Finding the biaxial strain in the (001) plane that gives LaZn2 (Imma) the wanted density

Let's find which biaxial strain in the (001) plane brings the density of LaZn2 (Imma) to 7.077 g/cm³, within 0.005 g/cm³. The calculations use PBEsol in VASP. Runs exist for -0.8, 0, +0.8 and +1.6 %. Those are the only settings we can pick from.

So first we try -0.8 %. That gives 7.087 g/cm³. The current value is too high. It is known that stretching a crystal usually lowers its density. Following that, the next setting is +0.8 %, with a result of 7.030 g/cm³. The target lies between the results at -0.8 % and +0.8 %, so we try 0 %, which sits between them. It gives 7.061 g/cm³. Between -0.8 % and 0 % there is no other setting to try, and the target of 7.077 g/cm³ lies between their results. Neither is within the tolerance. The best we have is -0.8 %, with 7.087 g/cm³. A straight-line interpolation suggests the target would sit near -0.49 %.